In search of the right share of Lu replaced by Zr: the linear thermal expansion coefficient at 300 K of LuB2 (P6/mmm)

At which share of Lu replaced by Zr does the linear thermal expansion coefficient at 300 K of LuB2 (P6/mmm) reach 5.24 ×10⁻⁶/K, within 0.10 ×10⁻⁶/K? Calculations with PBEsol in VASP 6.6.1 are used to answer this question. Calculations are available only at the following settings: 0, 33.3, 66.7 and 100 %.

An initial run is made at 33.3 %, and it gives 5.54 ×10⁻⁶/K. This is too high, and a single run does not show which way to go, so a second run is made at 0 %. It gives 5.98 ×10⁻⁶/K.

A straight line through the last two runs reaches the target at about 56 %. The nearest available setting is 66.7 %, which gives 5.03 ×10⁻⁶/K. Between the neighbouring settings 33.3 % and 66.7 %, the results straddle 5.24 ×10⁻⁶/K, and neither is close enough to count as a success. Of the two, 66.7 % comes nearer, giving 5.03 ×10⁻⁶/K. A linear estimate places the target at roughly 53 %.

The following table summarises each of these runs in turn, from the first to the last.

| share replaced (%) | linear thermal expansion at 300 K (×10⁻⁶/K) |
|---|---|
| 33.3 | 5.54 |
| 0 | 5.98 |
| 66.7 | 5.03 |